### Searching films that contain selenium for a target electron affinity

Which of these 11 films that contain selenium has an electron affinity of 3.868 eV, within 0.040 eV? The electron affinity is calculated for one candidate at a time with HSE06@PBE in GPAW 26.7.0. Relaxation of the structures was done separately, with PBEsol.

For reference, the table below gives the band gap of the candidates, taken from earlier calculations.

```
candidate               crystal structure                     film  band gap (eV)
Rb3Sr3Se2C3O7F3(11-20)                  –   8 Å, Se at the surface           3.64
Zn3Se2S(100)                       Cmc2_1                   17.6 Å           3.02
ZnCdSe2(11-20)                        R3m                    4.1 Å           3.00
ZnTl2GeSe4(100)                     I-42m                   11.9 Å           1.10
ZnCdTeSe(11-20)                      P3m1                    8.6 Å           2.50
Sn2PbTe2Se(11-20)                    P3m1                    8.8 Å           0.98
GeSe2(110)                          I-42d                    8.2 Å           2.37
GaAgSe2(110)                        I-42d                    6.3 Å           2.22
Zn2Cd2Te3Se(11-20)                      –   9 Å, Se at the surface           2.19
PbSe(001)                       rock salt                   15.2 Å           0.97
Zr5Si5Se4O16(001)                       –  13 Å, Se at the surface           1.37
```

For films that contain selenium, the band gap and the electron affinity have mostly moved in opposite directions in earlier results. So we pick candidates with that in mind.

The search opens with GeSe2(110), whose electron affinity is 4.295 eV. The result is too high. We move to Zn3Se2S(100), whose band gap is larger at 3.02 eV, and get 3.497 eV. Drawing a straight line through the last two results, the target should lie near a band gap of 2.72 eV. The closest remaining candidate is ZnCdTeSe(11-20) (2.50 eV), which gave 3.568 eV. The window for the band gap is 2.37 eV to 2.50 eV, based on the results so far and the rule guiding the search. Checked against the untried candidates, it comes up empty. The nearest value we found was 3.568 eV, for ZnCdTeSe(11-20). The search ends without a match.